## Biaxial strain in the (0001) plane as a handle on the in-plane stress of LuInPd (P-62m)

At which biaxial strain in the (0001) plane does the in-plane stress of LuInPd (P-62m) reach 1.4 GPa, to within 0.2 GPa? We answer this with PBEsol calculations in the unnamed plane-wave code. Runs are possible only at the following settings: -2, -1, +1 and +2 %.

Starting at -1 %, we get -1.4 GPa.

The current result is too low. We know that more stretching needs more tensile stress, so we move to +1 %, and the value there is 1.4 GPa.

That is within the tolerance, which ends the search after two runs.